The search looked for a formation energy of −0.7698 eV/atom, within 0.0300 eV/atom, among 13 crystals that contain niobium. Each candidate was calculated in turn in the unnamed plane-wave code at the PBE+D3(BJ) level.

Values of mean nearest-neighbour distance from earlier calculations were available for all candidates and are given below.

| candidate | mean nearest-neighbour distance (Å) |
|---|---|
| Nb2W2Te3S5 (Cm) | 2.504 |
| NbI2O (C2) | 2.343 |
| NbS2Br2 (C2/m) | 2.395 |
| TiNb2SnS8 (P3m1) | 2.480 |
| NbTe2 (P6_3/mmc) | 2.785 |
| NbWMo2S8 (Imm2) | 2.410 |
| Nb3WSe2S6 (P3m1) | 2.472 |
| NbMoS4 (Cm) | 2.417 |
| TaNbWSe6 (Cm) | 2.561 |
| TaNbSe3S (P3m1) | 2.552 |
| NbW2MoSe4S4 (P-6m2) | 2.484 |
| NbWTeSe3 (P3m1) | 2.597 |
| NbWTe4 (Cm) | 2.732 |

In earlier results for crystals that contain niobium, those with a larger mean nearest-neighbour distance tended to have a higher formation energy. Candidates were chosen with this in mind.

The search began with NbWTe4, which gave −0.2500 eV/atom. The value lay above the target, so Nb2W2Te3S5, with a smaller mean nearest-neighbour distance (2.504 Å), followed. It gave −0.7511 eV/atom. As this crystal met the target of −0.7698 eV/atom, it was taken as the result of the search.